## TlCuSe2 (I-42d): solving for the biaxial strain in the (001) plane at a given volume per atom

We want the biaxial strain in the (001) plane at which TlCuSe2 (I-42d) has a volume per atom of 24.99 Å³, to within 0.02 Å³. The runs use PBEsol in GPAW. The available settings are -0.75, 0, +0.75 and +1.5 %. There are no runs at any other setting.

We start at 0 %. That gives 25.13 Å³. The value so far is too high. Since stretching a crystal usually gives it more volume, the next setting to try is -0.75 %, on the side that this points to. It gives 25.00 Å³. That meets the target of 24.99 Å³ within the tolerance, which ends the search.